Among films with (11-20) faces, a crystal with the wanted ionisation energy

This section searches 10 films with (11-20) faces for one whose ionisation energy is 7.80 eV, within 0.20 eV. Each candidate is calculated in turn with PBE0@PBE in GPAW 26.7.0. Before these calculations, the structures were relaxed with PBE.

The table below collects the band gap of the candidates, as found in earlier calculations.

```
candidate           crystal structure                   film  band gap (eV)
Al8SbAs4P2N(11-20)                  –  8 Å, N at the surface           2.57
YAlO3(11-20)                     R-3c                  5.3 Å           6.28
Cs2O(11-20)                      R-3m                 10.7 Å           2.51
AlAs(11-20)                  wurtzite                 12.1 Å           2.88
CdS(11-20)                   wurtzite                 10.5 Å           3.29
K2Sn2SbAs(11-20)                 P3m1                  6.5 Å           1.41
Sr2ClF3(11-20)                    R3m                  6.3 Å           6.90
BaMg2P2(11-20)                  P-3m1                 13.2 Å           2.77
AlBN2(11-20)                     P3m1                  7.1 Å           4.02
ZnCdSeS(11-20)                   P3m1                  4.1 Å           4.17
```

Earlier results for films with (11-20) faces show that those with a larger band gap mostly have a higher ionisation energy. This guides the choice of the next candidate.

For the first candidate, BaMg2P2(11-20), the calculated ionisation energy is 4.87 eV.

This is too low, so a crystal with a larger band gap is next: YAlO3(11-20), whose band gap is 6.28 eV. It gives 7.91 eV.

This is the crystal sought, since its result meets the target of 7.80 eV.